### A step-by-step screen of crystals that contain cadmium for a wanted density

Here we search among 12 crystals that contain cadmium for a crystal with a density of 4.29 g/cm³, give or take 0.20 g/cm³. Each candidate is calculated separately with PBE in SIESTA.

The following table lists the candidates together with their mean atomic mass, which is already known.

```json
[
  {"candidate": "In2CdSe4", "structure": "I-4", "mean atomic mass (u)": 93.99},
  {"candidate": "Cd2Pt", "structure": "antifluorite", "mean atomic mass (u)": 139.97},
  {"candidate": "CdSnP2", "structure": "P3m1", "mean atomic mass (u)": 73.27},
  {"candidate": "Cr2CdS4", "structure": "spinel", "mean atomic mass (u)": 49.23},
  {"candidate": "V6CdGe", "structure": "Pm-3", "mean atomic mass (u)": 61.34},
  {"candidate": "Cd3Pt3Ge2", "structure": "Pmm2", "mean atomic mass (u)": 133.47},
  {"candidate": "Li2LaCd", "structure": "Heusler", "mean atomic mass (u)": 66.30},
  {"candidate": "Cs2CdPbBr6", "structure": "P4/mmm", "mean atomic mass (u)": 106.49},
  {"candidate": "CsYCdTe2Se", "structure": "Cmcm", "mean atomic mass (u)": 111.40},
  {"candidate": "LaTaCd2N4", "structure": "I-4m2", "mean atomic mass (u)": 75.09},
  {"candidate": "BaLaCd10", "structure": "Pmmm", "mean atomic mass (u)": 116.69},
  {"candidate": "Li2ZnCdP2", "structure": "P-4m2", "mean atomic mass (u)": 42.27}
]
```

To choose among the candidates, we rely on earlier results for crystals that contain cadmium. In those, a higher mean atomic mass has mostly been accompanied by a higher density.

A first calculation for Cd2Pt gives 10.40 g/cm³.

To bring the value down toward the target, we pick a crystal with a lower mean atomic mass, namely V6CdGe with 61.34 u. It yields 7.09 g/cm³.

This is too high, so we next try a crystal with a lower mean atomic mass: Li2ZnCdP2, whose mean atomic mass is 42.27 u. It gives 4.00 g/cm³.

From a linear estimate based on the last two results, the target lies at a mean atomic mass of about 44.06 u. Among those left, Cr2CdS4 is nearest (49.23 u) and gives 4.19 g/cm³.

Since this result falls within the tolerance, we have found the crystal that matches 4.29 g/cm³, after four runs.